The question here is at which number of layers the band gap of CdI2 (CdI2 type) reaches 2.34 eV, within 0.01 eV. Calculations with rev-vdW-DF2 in VASP are used to answer it. Calculations are available only at the following settings: 1, 2, 3 and 4 layers.

We begin at 3 layers and obtain 2.23 eV. The value is below the target, but a single run does not show the direction, so we try 1 layer next and obtain 2.34 eV. This is close enough to 2.34 eV to end the search, which took two runs in total.